## Search over biaxial strain in the (010) plane for a target band gap of AlIn3N4 (Cm)

For AlIn3N4 (Cm), the question was at which biaxial strain in the (010) plane its band gap would equal 0.682 eV, within 0.009 eV. It was answered with LDA calculations run in VASP. The settings open to the runs were limited to -2.25, -1.5, -0.75 and 0 %.

At -1.5 %, the first result was 0.656 eV. Since the result was too low and a single run did not show the direction, 0 % was tried next. The value there was 0.489 eV. The direction proved wrong, and the search went to -2.25 % on the other side, where the value was 0.678 eV. The result matched the target of 0.682 eV within the tolerance, and no further runs were made.